Searching crystals of three elements for a given band gap

The question is which of these 12 crystals of three elements has a band gap of 2.94 eV, within 0.10 eV. The band gap is calculated with r2SCAN+rVV10 in the unnamed code, one candidate at a time. Earlier calculations give the formation energy for every candidate, listed below.

```
candidate         structure  formation energy (eV/atom)
PtSnSb               Pmn2_1                      -0.491
Sc3InN4                Pmmm                      -1.677
Be4S3O                P-43m                      -1.529
MoSnTe4               P-6m2                      -0.072
PdSiS3                 C2/m                      -0.695
ZnPbSe2               P-6m2                      -0.480
HfTa6C7                Immm                      -0.821
Ge2TeS               P2_1/m                      -0.133
CdSnO2               P2_1/m                      -1.283
SnPbO3     cubic perovskite                      -1.625
Sn2SeS                 R-3m                      -0.462
PbSO4                Pmn2_1                      -1.625
```

In earlier results for crystals of three elements, the formation energy and the band gap mostly move in opposite directions. A higher formation energy therefore points to a smaller band gap, and that guides the choice.

1. Starting with PbSO4, the calculated band gap is 4.68 eV.
2. The last result lies above the target. Going to a higher formation energy, the choice is HfTa6C7 with -0.821 eV/atom, giving 0.00 eV.
3. From the last two results, the linear estimate is a formation energy of about -1.326 eV/atom. Among those left, CdSnO2 is nearest with -1.283 eV/atom. It gives 0.70 eV.
4. Since the value falls short, a candidate with a lower formation energy comes next. That is Be4S3O (-1.529 eV/atom), which gives 2.91 eV.

This is close enough to 2.94 eV, and the search ends here after four runs.